To find the crystal among 11 crystals that contain zirconium whose density of states near the Fermi level is 0.29 states/eV per atom, within 0.02 states/eV per atom, the candidates were calculated one by one with SIESTA 5.4.2 at the LDA level. For the structures, I used geometries that had been relaxed earlier with PBEsol. The following table gives the mean atomic mass of each candidate, which was known before the search.

| candidate | structure | mean atomic mass (u) |
|---|---|---|
| ZrHfN2 | P-6m2 | 74.4 |
| ZrW3N4 | C2/m | 87.3 |
| ZrMo3N4 | C2/m | 54.4 |
| ZrB2 | P6/mmm | 37.6 |
| Zr2Ni | I4/mcm | 80.4 |
| Zr3Cd2Ag3 | Pmm2 | 102.8 |
| Zr2Si | I4/mcm | 70.2 |
| Zr3CN2 | Immm | 52.3 |
| Zr2Hf2CuAu | C2/m | 133.3 |
| ZrMoN2 | Pmm2 | 53.8 |
| Zr2InAu2 | P4/mbm | 138.2 |

Previous results for crystals that contain zirconium reveal a tendency for a higher mean atomic mass to accompany a higher density of states near the Fermi level, and the candidates were chosen with this in mind. The first candidate is ZrW3N4, whose density of states near the Fermi level comes out as 0.49 states/eV per atom. Because the last result is too high, Zr2Si was taken next, as its mean atomic mass of 70.2 u is lower, and the calculation gives 0.51 states/eV per atom. Contrary to the rule of thumb, the result for Zr2Si went away from the target, showing that the mean atomic mass is not all that counts, and so the search carries on. Since the result is too high, I chose a crystal with a lower mean atomic mass next, namely ZrB2 (37.6 u), and it gives 0.10 states/eV per atom. A straight line through the last two results puts the target at a mean atomic mass of about 52.7 u. Of the remaining candidates, Zr3CN2 comes closest with 52.3 u, and it gives 0.28 states/eV per atom. This meets the target of 0.29 states/eV per atom within the tolerance, so the search ends with this crystal after four runs.